Lattice parameter a of AlIn3O6 (R3) as a function of share of In replaced by Ga

Goal: find the share of In replaced by Ga at which the lattice parameter a of AlIn3O6 (R3) equals 5.024 Å to within 0.020 Å. Method: LDA calculations in VASP. Only the following settings can be used in a run: 0, 33.3, 66.7 and 100 %.

The first run, at 0 %, gives 5.294 Å. The result of the first run, made at the edge of the range of settings, was above the target. This leaves settings on one side only. Of these, 33.3 % is run next, with the result 5.134 Å. The linear estimate from the last two runs is about 56 %. At 66.7 %, the nearest available setting, the result is 5.036 Å. This lies within the tolerance around the target, and the search is complete after three runs.